### Choice of biaxial strain in the (0001) plane for a target mean nearest-neighbour distance of AlGa2InO6 (P-3m1)

The aim is to find the biaxial strain in the (0001) plane at which the mean nearest-neighbour distance of AlGa2InO6 (P-3m1) reaches 1.9631 Å, within 0.0006 Å. Calculations with PET-MAD-S 1.6 in UPET 0.3.1 are used. Runs can be made at -1, -0.5, 0, +0.5 and +1 % and at no other settings.

At 0 %, the first run yields 1.9575 Å. As the value is too low and stretching a crystal usually moves its atoms apart, the next run uses +1 %. The result is 1.9635 Å. The result is within tolerance, which ends the search after two runs. Exactly 1.9631 Å corresponds, by interpolation, to about +0.933 %.